At which biaxial strain in the (0001) plane does the density of GaAuTeSe (R3m) come to 7.20 g/cm³, within 0.01 g/cm³? We answer this with PBEsol calculations in Quantum ESPRESSO. The available settings are -0.5, 0, +0.5 and +1 %. No others can be used.

At -0.5 %, the first run yields 7.28 g/cm³.

The value so far is too high. We know that stretching a crystal usually lowers its density. The next setting is therefore 0 %. It gives 7.24 g/cm³.

A linear estimate puts the target at about +0.50 %. The closest setting we can use is +0.5 %. This yields 7.19 g/cm³.

This matches the target of 7.20 g/cm³ within the tolerance. The search ends after three runs.